**Picking a crystal by its minimum direct gap from crystals of space group P3m1**

The task: among 13 crystals of space group P3m1, find one with a minimum direct gap of 2.6 eV, within 0.1 eV. Each candidate takes an r2SCAN calculation in GPAW, run one after another. All structures had first been relaxed with a separate method, PBEsol. We already have the mean atomic mass for all of them, as listed below.

| candidate | mean atomic mass (u) |
|---|---|
| AlIn2AsP2 | 65.6 |
| AlGa3Sb4 | 90.4 |
| Ga2InAs2P | 72.5 |
| MgZn2TeS2 | 57.8 |
| Li3Ag3I5Br | 88.2 |
| Mg3Se2S | 43.8 |
| Cd2TeS | 96.1 |
| AlGa2As2P | 57.9 |
| YGa4InN6 | 47.2 |
| Al2InSb3 | 89.0 |
| Al2GaP3 | 36.1 |
| AlGa2Sb3 | 88.6 |
| LaAlO3 | 42.8 |

Earlier results for crystals of space group P3m1 show that those with a higher mean atomic mass mostly have a smaller minimum direct gap. We use this to guide the choice.

1. The first candidate is AlGa2Sb3, with a minimum direct gap of 0.7 eV.
2. This lies below the target. A crystal with a lower mean atomic mass comes next, namely YGa4InN6 (47.2 u), and the result is 1.2 eV.
3. Too low. We pick a crystal with a lower mean atomic mass, Al2GaP3 (36.1 u), and get 2.6 eV.

This is the crystal we were looking for.